The density of 13 crystals that contain zinc is to be calculated with PBE in the unnamed code, one candidate at a time, until one meets 5.25 g/cm³ within 0.20 g/cm³.

The following table collects the mean atomic mass, which is known in advance for all candidates.

```
candidate    structure  mean atomic mass (u)
ZnAlTlO4           R3m                  51.5
ZnSnSeS           P3m1                  73.8
ZnO             P6_3mc                  40.7
ScZn2AuPd4        R-3m                  99.8
Zn4Cd2Te3S3         Cm                  80.4
ZnCd2Pd           Pmm2                  99.2
LaZnNi2Si         I4mm                  70.0
ZnAg6Si           Pmm2                  92.6
ZnNi4Pb          P-6m2                  84.6
ZrZnF6           Fm-3m                  33.8
ScZn2SbO6        Fm-3m                  39.3
Zn4SeS3           Amm2                  54.6
ZnO           wurtzite                  40.7
```

Earlier results for crystals that contain zinc show that those with a higher mean atomic mass mostly have a higher density, and this guided the choice of candidates.

The first candidate is ZnO (P6_3mc), whose density comes out as 5.48 g/cm³.

The result is above the target, so ScZn2SbO6, with a lower mean atomic mass of 39.3 u, is calculated next and gives 5.16 g/cm³.

This is the crystal that was sought, and the search ends here.